We want the thickness of a film with (101) faces at which the density of states near the Fermi level of FePt (P4/mmm) comes to 0.825 states/eV per atom, give or take 0.010 states/eV per atom. Calculations with PBEsol in VASP should tell us. For this study, runs are limited to 4.4, 8.7, 13.1 and 17.5 Å, with nothing in between.

At 4.4 Å, the first result is 0.983 states/eV per atom. Too high at the very first setting, which was already at the edge of the range. So the search can only continue on one side, and 8.7 Å is the next stop. It returns 0.933 states/eV per atom. The step helped but did not reach the target, so the next run goes further, to 13.1 Å. It comes out at 0.821 states/eV per atom. Close enough to the target of 0.825 states/eV per atom, so we are done after three runs.